I had 12 crystals that contain molybdenum and wanted one with a density of 8.7 g/cm³, give or take 0.1 g/cm³. Using PBEsol+SOC in VASP, I calculated the density for one candidate after another. For every candidate, the mean atomic mass is already known:

```
candidate  structure  mean atomic mass (u)
HfMoN2         P-3m1                  75.6
ZrMoN2         P-3m1                  53.8
Mo2AsN         P-6m2                  70.2
Mo2BAs         P-6m2                  69.4
VMo3           Fm-3m                  84.7
TiMo3          Fm-3m                  83.9
NbMo3          Fm-3m                  95.2
TaMo3          Fm-3m                 117.2
VMo        CsCl type                  73.4
Mo2AsP         P-6m2                  74.4
TiMoN2         P-3m1                  43.0
Mo2SbAs        P-6m2                  97.1
```

Earlier results offer a useful hint for crystals that contain molybdenum. Those with a higher mean atomic mass mostly also have a higher density, so I chose with that in mind.

The search opens with TiMoN2, whose density turns out to be 7.4 g/cm³. That is too low, so next comes a crystal with a higher mean atomic mass: Mo2BAs, with 69.4 u. It gives 8.7 g/cm³. That value is what I was looking for, so the search ends with this crystal.